## Volume per atom of NbSb2 (C2/m) as a function of biaxial strain in the (010) plane

For NbSb2 (C2/m), I searched for the biaxial strain in the (010) plane that gives a volume per atom of 21.896 Å³, within 0.040 Å³. The runs used PET-OMAD-S in UPET. The settings available to me are -3.6, -2.4, -1.2 and 0 %, and nothing in between.

Starting at 0 %, I got 22.183 Å³. The current value is too high. The relevant fact here is that stretching a crystal usually gives it more volume. Following it, the next setting is −2.4 %. That run gives 21.638 Å³. Drawing a straight line through the last two points puts the target near −1.3 %. The nearest setting I can use is −1.2 %. It gives 21.893 Å³. That is close enough to the target of 21.896 Å³, and I stopped there.

The table below lists every run in the order it was done.

```
strain (%)  volume per atom (Å³)
0                         22.183
−2.4                      21.638
−1.2                      21.893
```